## A search among niobium-doped crystals that contain nitrogen for a prescribed change in volume per atom

Calculations with PBEsol in the unnamed plane-wave code are used to identify which of 11 niobium-doped crystals that contain nitrogen has a change in volume per atom of 0.588 %, within 0.100 %. The candidates are treated one at a time.

For each candidate, the distance to the site's neighbours has been obtained in earlier calculations. These values are as follows.

\begin{tabular}{lrrr}
\hline
candidate & crystal structure & defect & mean distance to neighbours (Å) \\
\hline
ZrHfTi2N4 & Pmmm & Nb-doped, cell of 32 atoms & 2.19 \\
AlN & wurtzite & Nb-doped, cell of 48 atoms & 2.08 \\
Si2N2O & Cmc2\_1 & Nb-doped, cell of 40 atoms & 1.96 \\
ZrHfN & Pmn2\_1 & Nb-doped, cell of 24 atoms & 2.20 \\
ZrVN2 & P-3m1 & Nb-doped, −4.5\% biaxial strain in the (0001) plane, cell of 36 atoms & 2.25 \\
TiTaCN & R3m & Nb-doped, cell of 28 atoms & 2.20 \\
HfTi2CN2 & Imm2 & Nb-doped, cell of 30 atoms & 2.20 \\
TaN & WC type & Nb-doped, −2.4\% biaxial strain in the (0001) plane, cell of 36 atoms & 2.20 \\
SiN2 & Pa-3 & Nb-doped, cell of 48 atoms & 2.08 \\
ZrN & rock salt & Nb-doped, cell of 32 atoms & 2.27 \\
Ti2AlN & P6\_3/mmc & Nb-doped, cell of 32 atoms & 2.13 \\
\hline
\end{tabular}

Within niobium-doped crystals that contain nitrogen, earlier results show a smaller change in volume per atom mostly accompanying a larger distance to the site's neighbours, which guides the selection.

The first crystal calculated is Nb-doped ZrHfN, with the result −1.179 %. With the value too low, Nb-doped AlN is chosen next for its smaller distance to the site's neighbours of 2.08 Å. Its result is 1.296 %. A straight line through the last two results puts the target at a distance to the site's neighbours of about 2.11 Å. Nb-doped Ti2AlN comes nearest among those left, at 2.13 Å. It gives 0.523 %. Having reached the target after three runs, the search ends with this crystal.